# A search among crystals that contain lanthanum for a crystal with a given elastic constant C13

This protocol describes a search through 8 crystals that contain lanthanum for an elastic constant C13 of 93.6 GPa, within 2.0 GPa. The candidates are calculated one by one with SevenNet 0.13.0 at the SevenNet-l3i5 level.

The following table gives, for each candidate, the mean nearest-neighbour distance as found in earlier calculations.

```
candidate   structure  mean nearest-neighbour distance (Å)
LaPt2Si2       I4/mmm                               2.6399
LaScO3           P3m1                               2.1948
CsLaIrO4         I4mm                               2.1919
La2ScO2        I4/mmm                               2.7261
LaGa3B4O12        R32                               1.5214
LaTi2TaO8       I-4m2                               1.8991
LaTa2AgO7      P4/mmm                               2.1196
RbLaHf2S6      P4/mmm                               2.6727
```

Earlier results for crystals that contain lanthanum show that those with a larger mean nearest-neighbour distance mostly have a lower elastic constant C13. This guides the choice of the next candidate. We begin with LaTa2AgO7. Result: 55.0 GPa. That is too low, so a crystal with a smaller mean nearest-neighbour distance is next: LaGa3B4O12, with a mean nearest-neighbour distance of 1.5214 Å. It gives 94.9 GPa. The search is complete: this is the crystal we were after, found after two runs.